Screening crystals that contain tungsten for a target mean nearest-neighbour distance

Calculations with PET-MAD-S 1.6 in UPET 0.3.1 are carried out on 14 crystals that contain tungsten, one at a time, to find one with a mean nearest-neighbour distance of 2.6321 Å, within 0.0300 Å.

Each candidate is listed below together with its mean atomic mass, which is already known.

\begin{tabular}{lrr}
\hline
candidate & structure & mean atomic mass (u) \\
\hline
WMo3N4 & P2/m & 66 \\
WTeS6 & P4/mmm & 63 \\
NaScW2O8 & I-4 & 47 \\
TaW2Mo2C5 & P-6m2 & 80 \\
WSn2O5 & C2/m & 63 \\
TiTa4WC6 & C2/m & 86 \\
Nb3Al2WC2 & P3m1 & 68 \\
AlRuWC & P-6m2 & 81 \\
W2MoS8O & Cmmm & 61 \\
AgRu2W & Heusler & 123 \\
ZrTaWC3 & P-3m1 & 82 \\
MgZn2WO6 & I4/m & 43 \\
ZrWN2 & P-6 & 76 \\
Ru3W2 & I4/mmm & 134 \\
\hline
\end{tabular}

For crystals that contain tungsten, previous results indicate that the mean nearest-neighbour distance is mostly larger where the mean atomic mass is higher. The next candidate is chosen on this basis.

TiTa4WC6 is taken as the first candidate. The calculated mean nearest-neighbour distance is 2.1957 Å.

Since the result falls short of the target, the next candidate should have a higher mean atomic mass. Ru3W2, at 134 u, is selected and yields 2.6414 Å.

This crystal meets the criterion, and no further candidates need to be examined.